Searching crystals that contain gallium for a target band gap

The question here is which of the 8 crystals that contain gallium comes to a band gap of 0.329 eV, to within 0.060 eV. Calculations are done one candidate at a time, with r2SCAN+SOC in the unnamed code. Before these calculations, all geometries had been optimised using r2SCAN.

The table below gives the known mean atomic mass for every candidate.

```
candidate  structure  mean atomic mass (u)
Sc4GaPt3        R-3m                 104.3
AlGa2N3         C2/m                  34.7
GaIn2Bi3       I-4m2                 154.4
GaInSb2         R-3m                 107.0
Ga3In2P5       I-4m2                  59.4
Ga3In2N5       I-4m2                  50.9
Ga3In2Sb5      I-4m2                 104.8
Ga3In2As5      I-4m2                  81.3
```

For crystals that contain gallium, earlier results link a higher mean atomic mass to a smaller band gap in most cases, so candidates were chosen with this in mind.

Starting with Ga3In2Sb5, the calculated band gap is 0.000 eV. With the result too low, the next choice is Ga3In2As5, which has a lower mean atomic mass (81.3 u). The calculation gives 0.300 eV. The search ends with this crystal, whose result is within the tolerance.